At which pressure does the maximum atomic spin moment of Co2Ir (I4/mmm) come to 1.389 μB? The tolerance is 0.005 μB. Runs are done with PBEsol in GPAW. The choice is limited to 0, 2.5, 5 and 10 GPa. Runs at other settings are not possible.

Starting point: 0 GPa. Result: 1.479 μB. An extreme setting was used for the first run. The value it gave was too high. The search can only move one way from there. 2.5 GPa came next. It gave 1.456 μB. By a straight line through the last two results, the target lies near 9.8 GPa. 10 GPa is the closest setting available. It yields 1.389 μB. 10 GPa gives 1.389 μB, which meets the target. Three runs were needed.